# SiSn3O8 (R-3): the biaxial strain in the (10-10) plane that gives a wanted mean nearest-neighbour distance

We searched for the biaxial strain in the (10-10) plane that brings the mean nearest-neighbour distance of SiSn3O8 (R-3) to 1.9128 Å within 0.0010 Å, using PBE in VASP 6.6.1. Runs are available only at -3, -1.5, 0, +1.5 and +3 %.

Starting at 0 %, we obtain 1.9225 Å. Because stretching a crystal usually moves its atoms apart, a result that is too high points to −1.5 %. That run gives 1.9123 Å. That matches 1.9128 Å within tolerance, so the search stops here, after two runs.